## Searching crystals that contain lead for a given volume per atom

Among 13 crystals that contain lead, one is sought whose volume per atom is 30.094 Å³, within 0.800 Å³. Each candidate is calculated in turn, using PBE in SIESTA 5.4.2. The table lists each candidate with its mean atomic mass, which is already known.

| candidate | structure | mean atomic mass (u) |
|---|---|---|
| CaZr2PbO6 | P4/mmm | 53 |
| HfTi2Pb3O9 | Pm | 69 |
| SnPbBi2O6 | R-3 | 84 |
| Ge4PbC3 | P3m1 | 67 |
| BaNi2GePb | I4mm | 107 |
| Ca2Au2Pb | P4/mbm | 136 |
| La2Pd2Pb | P4/mbm | 140 |
| TiTaPb2O6 | Fm-3m | 74 |
| HfTiPb2O6 | P4/mmm | 74 |
| ScTaPb2O6 | Pmm2 | 74 |
| La5Pb3 | P6_3/mcm | 165 |
| PbZrO3 | I4/m | 69 |
| ZnPbTeSe | P3m1 | 120 |

Earlier results for crystals that contain lead show that those with a higher mean atomic mass mostly have a larger volume per atom. This guides the choice. The search begins with CaZr2PbO6, which gives 14.432 Å³. The value is too low. So the search moves to a higher mean atomic mass. The next candidate is ZnPbTeSe (120 u), which gives 33.168 Å³. On a straight line through the last two points, the target lies at a mean atomic mass of about 109 u. BaNi2GePb, with 107 u, is nearest among those left. Its result is 22.834 Å³. No crystal met the target. The search rule and the computed values together suggest a mean atomic mass of 107 u to 120 u. Every untried candidate lies outside this range. In total, three runs were made. The closest result was 33.168 Å³, obtained for ZnPbTeSe.